# Tuning the mean nearest-neighbour distance of GaCuSe2 (I-42d) by biaxial strain in the (001) plane

Sought: the biaxial strain in the (001) plane at which GaCuSe2 (I-42d) has a mean nearest-neighbour distance of 2.454 Å, within 0.002 Å. Calculated with PBE in the unnamed plane-wave code. Runs are possible only at the following settings: -1.5, 0, +1.5 and +3 %.

At 0 % the result is 2.440 Å. So far the result is too low, and because stretching a crystal usually moves its atoms apart, the search moves to +1.5 %: 2.453 Å. This meets the target within the tolerance. The search ends after two runs.